At what share of Te replaced by Se does the lattice parameter a of Ga2TeS (single layer) come to 3.741 Å, within 0.009 Å? To find out, we ran r2SCAN calculations in VASP at several settings. Because runs can only be done at 0, 33.3, 66.7 and 100 %, the question has to be settled at one of these settings.

The search begins at 33.3 %, where the value is 3.802 Å.

This is too high, and a single run does not tell us which way to go, so a second run is made at 100 %. It gives 3.689 Å.

A straight line through the last two runs reaches the target at about 69 %. The nearest available setting is 66.7 %, and it gives 3.744 Å.

This meets the tolerance, and the search is finished.